The question is which of 8 films that contain antimony has an ionisation energy of 4.652 eV, within 0.060 eV. To answer it, the ionisation energy is calculated with PBE in the unnamed code, one candidate after the other.

Earlier calculations give the band gap for every candidate, as shown in the table.

| candidate | crystal structure | film | band gap (eV) |
|---|---|---|---|
| In6SbAs2P3(10-10) | P31m | 19.5 Å | 0.41 |
| In3SbAs2(110) | – | 13 Å, Sb at the surface | 0.27 |
| Ga6Sb3AsP2(10-10) | P31m | 6.2 Å | 0.49 |
| Al4BiSbAs2(11-20) | R3m | 10.7 Å | 0.38 |
| Ca2MgZn3Sb4(10-11) | – | 14 Å, Mg at the surface | 0.47 |
| GaIn2Sb2As(010) | Cm | 4.5 Å | 1.16 |
| GaInSbAs(11-20) | R3m | 8.8 Å | 0.72 |
| Na6BiSb(11-20) | P-6m2 | 5.4 Å | 0.41 |

For films that contain antimony, earlier results suggest that the band gap and the ionisation energy tend to rise together. Candidates with a larger band gap are therefore expected to have a higher ionisation energy.

Calculating GaIn2Sb2As(010) first gives an ionisation energy of 4.912 eV. This is too high, so a crystal with a smaller band gap is tried next: GaInSbAs(11-20), whose band gap is 0.72 eV. It gives 4.726 eV. Next comes Ga6Sb3AsP2(10-10), whose band gap of 0.49 eV is closest to the linear estimate of 0.54 eV. Its result is 5.030 eV. For Ga6Sb3AsP2(10-10), the result moved away from the target. This shows that the band gap is not the whole story. The search goes on from here. Since the value is too high, we turn to Al4BiSbAs2(11-20), with a smaller band gap of 0.38 eV. The result is 4.689 eV. This is the crystal that was sought, and no further candidates need to be checked.